The aim is to find the strain along the line at right angles to a shortest lattice vector under uniaxial stress at which the minimum direct gap of GaS (single layer) reaches 3.940 eV, within 0.020 eV, using HSE06@PBE calculations in GPAW 26.7.0. These results rest on structures relaxed earlier with PBEsol. For now, the runs are limited to the settings -1.5, -0.75, 0, +0.75 and +1.5 %.

A first run at +0.75 % comes out at 3.786 eV. The result lies below the target. To find out which way to move, a second run is made at +1.5 %, giving 3.702 eV. Following a linear estimate from the last two results, the target lies near -0.62 %, so the next run is at -0.75 %. It gives 3.939 eV. The search is complete after three runs, since the value meets the tolerance.